Tuning the lattice parameter c of ZrTi2Si2Ge (Cmmm) by pressure

At which pressure does the lattice parameter c of ZrTi2Si2Ge (Cmmm) reach 11.340 Å, within 0.010 Å? I answer this question with calculations using PBE in GPAW. Calculations are available only at the following settings: 0, 5, 10 and 15 GPa.

At 0 GPa, the starting point, the result is 11.397 Å. The search has so far produced a value that is too high. As pressure usually shortens the lattice parameters, the setting to try next is 10 GPa. Its result is 11.307 Å. From the last two runs, a linear estimate puts the target at roughly 6.3 GPa. At 5 GPa, the nearest available setting, the result is 11.358 Å. I have to conclude that none of the available settings is within the tolerance. The results for the neighbours 5 GPa and 10 GPa bracket the target of 11.340 Å. Of these, 5 GPa comes closest, giving 11.358 Å. A straight line through the two results would meet the target at roughly 6.8 GPa.